Using VASP at the SCAN+rVV10 level, I search 12 crystals of space group Fm-3m for a band gap of 4.423 eV, with a tolerance of 0.200 eV, calculating one candidate at a time.

For each candidate, earlier calculations provide the formation energy, which I list below.

| candidate | formation energy (eV/atom) |
|---|---|
| Ba2LuSbO6 | -3.0731 |
| Ta3Mo | -0.0735 |
| SiF3 | -2.7421 |
| Ga6Mo | 0.0683 |
| LaTaSn2O6 | -2.2544 |
| Ba2YSbO6 | -3.0847 |
| Cd6Mo | 0.1406 |
| Ba2LaSbO6 | -2.9867 |
| GeF3 | -2.4123 |
| PbF3 | -2.1909 |
| Ta3Nb | 0.0000 |
| Ta3Ru | -0.2753 |

I guide the selection by a trend seen in earlier results for crystals of space group Fm-3m: a higher formation energy mostly comes with a smaller band gap. GeF3 is calculated first and gives 4.095 eV. With the result below the target, I move to SiF3, whose formation energy of -2.7421 eV/atom is lower. The calculation gives 4.393 eV. This crystal matches the target of 4.423 eV within the tolerance, so it is the one I was looking for. The search took two runs.